The question here is which of 11 crystals of four elements has a band gap of 2.8 eV, within 0.1 eV. The band gap is calculated with revPBE in SIESTA 5.4.2, one candidate at a time. Before these calculations, all structures were relaxed with PBEsol.

Below we list the mean atomic mass of all candidates, which is already known.

| candidate | structure | mean atomic mass (u) |
|---|---|---|
| Cd3TeSeS | P3m1 | 96.0 |
| Li2TaNbO6 | R-3 | 38.4 |
| CoPtSiGe | Pmn2_1 | 88.7 |
| Al5CuWMo | P4/mmm | 59.8 |
| Sc2ZnSnO6 | P-6m2 | 37.0 |
| TaGeSnC | P3m1 | 96.1 |
| YSc3InN5 | Cmmm | 40.9 |
| Ti2SnPbO6 | P4/mmm | 51.8 |
| La2MgGeO6 | P4/mmm | 47.1 |
| Y2MgGeO6 | P4/mmm | 37.1 |
| In2Co3Pd3Bi2 | Pmm2 | 114.4 |

Since earlier results for crystals of four elements show that a higher mean atomic mass mostly goes with a smaller band gap, this trend serves as a guide in the search.

The search opens with Cd3TeSeS, whose band gap is 0.3 eV.

The result is too low. Following the rule of thumb, we pick Li2TaNbO6, which has a lower mean atomic mass of 38.4 u, and obtain 2.8 eV.

The result agrees with 2.8 eV within the tolerance, so this is the crystal that was sought.